Which of 10 films with (100) faces has a work function of 4.05 eV, within 0.09 eV? To answer this, PBE calculations in CP2K were run for one candidate at a time.

Values of mean nearest-neighbour distance for all candidates were available from earlier calculations and are tabulated below.

<table>
<tr><th>candidate</th><th>crystal structure</th><th>film</th><th>mean nearest-neighbour distance (Å)</th></tr>
<tr><td>TaMoN(100)</td><td>P4/nmm</td><td>6.2 Å</td><td>2.095</td></tr>
<tr><td>Pd4Si3Ge(100)</td><td>–</td><td>11 Å, Ge at the surface</td><td>2.475</td></tr>
<tr><td>MoSiO4(100)</td><td>Cmmm</td><td>9.5 Å</td><td>1.835</td></tr>
<tr><td>NiRuGe2(100)</td><td>Pmn2_1</td><td>4.7 Å</td><td>2.410</td></tr>
<tr><td>Nb2Mo3(100)</td><td>–</td><td>13 Å, Mo at the surface</td><td>2.660</td></tr>
<tr><td>IrO2(100)</td><td>rutile</td><td>9.1 Å</td><td>1.966</td></tr>
<tr><td>CdPtPb(100)</td><td>P4/nmm</td><td>9.5 Å</td><td>2.778</td></tr>
<tr><td>LaNi2As2(100)</td><td>P4/nmm</td><td>6.4 Å</td><td>2.513</td></tr>
<tr><td>CoPdAs(100)</td><td>Pnma</td><td>13.0 Å</td><td>2.395</td></tr>
<tr><td>NbAs(100)</td><td>I4_1md</td><td>3.4 Å</td><td>2.540</td></tr>
</table>

For films with (100) faces, earlier results indicated that the work function was mostly smaller when the mean nearest-neighbour distance was larger. Candidates were picked on that basis.

The first calculation, for IrO2(100), returned 6.13 eV. Since the value exceeded the target, Nb2Mo3(100) was chosen for its larger mean nearest-neighbour distance of 2.660 Å. Its result was 4.04 eV. With this result inside the tolerance, the crystal was identified and no further candidates were examined. The search used two runs.